For GaBS2 (P-6m2), a mean nearest-neighbour distance of 2.049 Å is wanted, with a tolerance of 0.002 Å. The biaxial strain in the (0001) plane is changed from run to run, and the mean nearest-neighbour distance is calculated each time with LDA in GPAW. Runs are restricted to a fixed set of settings, namely -2.4, -1.2, 0, +1.2 and +2.4 %.

To begin with, a calculation is made at +2.4 %. It gives 2.082 Å. The result obtained so far is too high. This can be corrected by using the fact that stretching a crystal usually moves its atoms apart. On that basis +1.2 % is chosen, giving 2.073 Å.

From the last two runs, a straight line gives about -2.0 % for the target. The closest available setting, -2.4 %, is chosen, and 2.048 Å is found. The required accuracy has been reached, and the search is finished with three runs.